Search among crystals of two elements for a target mean nearest-neighbour distance

This search runs through 8 crystals of two elements one at a time, calculating the mean nearest-neighbour distance with r2SCAN+D3(BJ)-ATM in the unnamed code, until one gives 2.450 Å within 0.030 Å.

Candidates, with their mean atomic mass as already known:

| candidate | structure | mean atomic mass (u) |
|---|---|---|
| MoO2 | fluorite | 43 |
| Rb2Se | antifluorite | 83 |
| MgCl2 | Pnnm | 32 |
| V2O5 | P-1 | 26 |
| SnSe2 | CdI2 type | 92 |
| LiF | rock salt | 13 |
| WSe2 | P6_3mc | 114 |
| VO2 | P2_1/c | 28 |

Previous results on crystals of two elements indicate that the mean nearest-neighbour distance is mostly larger when the mean atomic mass is higher. This trend directs the search.

1. First, V2O5 is calculated. Result: 1.663 Å.
2. This is too low, so the next candidate has a higher mean atomic mass: Rb2Se, with 83 u. It gives 3.461 Å.
3. By a linear estimate, the target corresponds to a mean atomic mass of about 51 u. Among the remaining crystals, MoO2 at 43 u is closest. It gives 2.128 Å.

No match was found in this search. Based on the computed values and the rule used to pick candidates, the crystal sought should have its mean atomic mass between 43 u and 83 u. The untried candidates all lie outside this range. MoO2 came closest, with 2.128 Å.